The question to be answered is at which biaxial strain in the (11-20) plane the c-axis lattice thermal conductivity at 300 K of AlN (wurtzite) reaches 333 W/(m K), within 3 W/(m K). It is answered by calculations with r2SCAN in VASP 6.6.1. The settings at which a calculation may be performed are restricted to -2.25, -1.5, -0.75 and 0 %.

The first run, at 0 %, gives 298 W/(m K). A result that is too low was obtained at the extreme setting used first. Hence only the settings on the remaining side need be considered. With −1.5 %, the value 350 W/(m K) is found. The linear estimate from the last two runs is about −1.01 %. Since −0.75 % is the nearest available setting, it is chosen, and it gives 331 W/(m K). The target of 333 W/(m K) is thus met within the tolerance, and the search is complete after three runs.